Here is a search problem. Which of these 12 crystals of space group I-4m2 that contain sulfur has a volume per atom of 21.666 Å³ to within 0.300 Å³? We answer it with VASP at the r2SCAN level, one candidate after another.

Each candidate's mean atomic mass is known in advance and listed here.

```
candidate   mean atomic mass (u)
Zn5TeS4                     58.3
ZnCd2S3                     64.4
HfTiS4                      59.1
Sn4TeSeS2                   93.2
GeBiSbS4                    75.9
Zn2CdSeS2                   64.4
Hg5TeSe2S2                 135.3
ZrHfS4                      66.3
Sc2GeS4                     41.5
Zn5TeSe2S2                  67.7
Cd5TeSe2S2                  91.2
Zn5Se2S3                    58.1
```

To choose the next candidate, we use a trend from earlier results for crystals of space group I-4m2 that contain sulfur: where the mean atomic mass is higher, the volume per atom is mostly larger too.

The first candidate is Sn4TeSeS2. Its volume per atom comes out as 27.332 Å³. Too high a result points to a lower mean atomic mass, and Sc2GeS4, at 41.5 u, is calculated next, yielding 20.614 Å³. From the last two results, a straight line points to a mean atomic mass of about 49.6 u. Among those left, Zn5Se2S3 is closest with 58.1 u. The calculation gives 20.767 Å³. Since the result is too low, ZnCd2S3 comes next. Its mean atomic mass of 64.4 u is higher. The calculation gives 23.342 Å³. A straight line through the last two results puts the target at a mean atomic mass of about 60.3 u. Of the remaining candidates, HfTiS4 comes nearest (59.1 u), and it gives 21.845 Å³. This crystal meets the target, and we have found it after five runs.